### Which biaxial strain in the (001) plane gives GaB4P5 (Cm) the wanted volume per atom?

For GaB4P5 (Cm), the task is to find the biaxial strain in the (001) plane at which the volume per atom comes to 13.486 Å³, give or take 0.040 Å³. The runs were done with PBEsol in VASP. Keep in mind that we can only run the calculations at -1.2, 0, +1.2 and +2.4 %, so the answer has to be one of those settings.

A first run at 0 % gives 12.976 Å³.

The current result is too low, and stretching a crystal usually gives it more volume. Putting those two together, the next setting to try was +2.4 %. It gave 13.472 Å³.

This is close enough to the target of 13.486 Å³, and the search ends after two runs.